We sought the biaxial strain in the (001) plane at which the minimum direct gap of ZrHfGe2O8 (I-4) reaches 4.59 eV, within 0.03 eV, using PBE calculations in GPAW 26.7.0. Runs are available at -4.5, -3, -1.5 and 0 % and at no other settings.

A calculation at 0 % gives a value of 4.03 eV. An undershoot at the very first run, which used the outermost setting, leaves a single direction open. Moving one step in that direction, to -3 %, gives 4.50 eV. As the value moved towards the target without reaching it, we went on to -4.5 %, where the result is 4.65 eV. Neither -4.5 % nor -3 %, which are neighbours among the available settings, gives a result within the tolerance, although the target of 4.59 eV lies between the two. The closer is -4.5 %, at 4.65 eV. A straight-line estimate between the two results places the target at approximately -3.9 %.